### Search for a target electronic permittivity among crystals of space group Cm

The aim is to find, among 9 crystals of space group Cm, one with an electronic permittivity of 5.335 to within 0.100. Candidates are calculated one after another using PBE in VASP. Each candidate's band gap, from earlier calculations, appears in the table below.

```
candidate,band gap (eV)
Na3LiC2O6,3.82
CsRbNa2H4O4,2.44
MgBeO2,4.32
Mg3Zn2CdSe3S3,1.65
Sc2TiSiO7,3.98
Mg3ZnS4,2.81
Na2LiC3N3O3,4.53
TiSiN2O,2.05
ZnBeO2,2.64
```

Among crystals of space group Cm, a larger band gap has mostly gone with a lower electronic permittivity in earlier results. The choice of candidate follows this.

Calculation begins with CsRbNa2H4O4, which gives 2.234. This is too low, so a crystal with a smaller band gap comes next: Mg3Zn2CdSe3S3, whose band gap is 1.65 eV. It gives 5.392. In total two runs were needed to find the crystal that was looked for.